The minimum direct gap of sheets that contain tungsten: finding a match to a target

Which of 12 sheets that contain tungsten has a minimum direct gap of 1.91 eV, within 0.05 eV? The minimum direct gap is calculated with PBE in VASP 6.6.1, one candidate at a time.

The table lists the mean nearest-neighbour distance of each candidate from earlier calculations.

| candidate | mean nearest-neighbour distance (Å) |
|---|---|
| WMo2S6 | 2.412 |
| WMoTe2S2 | 2.543 |
| WO2 | 2.057 |
| HfW2Se3S3 | 2.498 |
| WMoTe2Se2 | 2.612 |
| Hg2WO4 | 1.940 |
| Re2WS6 | 2.385 |
| W2Se3O | 2.309 |
| W2Mo2Se3S5 | 2.444 |
| W2MoSeS5 | 2.427 |
| ZrW2Se3S3 | 2.497 |
| TiW2SeS5 | 2.424 |

Among sheets that contain tungsten, a larger mean nearest-neighbour distance mostly goes with lower values of minimum direct gap, according to earlier results. The search uses this. For HfW2Se3S3, the first candidate, the minimum direct gap is 0.52 eV. The value is too low, so WO2 is tried next for its smaller mean nearest-neighbour distance of 2.057 Å. It gives 1.88 eV. This is the crystal that was looked for, and the search ends.